### Finding the strain along [0001] under uniaxial stress that gives BaTiO3 (R3m) the wanted band gap

We looked for the strain along [0001] under uniaxial stress at which the band gap of BaTiO3 (R3m) comes to 2.74 eV, give or take 0.01 eV. All runs were done with PBEsol+U in ABINIT. The crystal structures were relaxed with PBE before these calculations. Runs exist for -2, -1, 0, +1 and +2 % and for no other settings.

We start at 0 %, which gives 2.81 eV.

Too high so far. To see which way the value moves, we add a run at -2 %, which gives 2.67 eV.

A linear estimate from the last two runs points to about -1.0 %. We use -1 %, the closest setting available, and get 2.74 eV.

That counts as a match for the target, and the search ends here after three runs.